Setting the minimum direct gap of ZnTe (zinc blende) through the choice of biaxial strain in the (001) plane

At which biaxial strain in the (001) plane does the minimum direct gap of ZnTe (zinc blende) reach 1.231 eV, within 0.005 eV? PBEsol calculations in GPAW 26.7.0 answer this. Runs can be done only at -1, -0.5, 0, +0.5 and +1 %.

At 0 %, the first result is 1.279 eV. The result is above the target, and the direction to move is not yet known. A run at -0.5 % gives 1.285 eV. The result moved in the wrong direction. Going to the other side, at +1 %, gives 1.184 eV. A linear estimate based on the last two runs gives about +0.30 %. The closest setting available is +0.5 %, with 1.231 eV. That meets the target 1.231 eV within the tolerance. Search complete after four runs.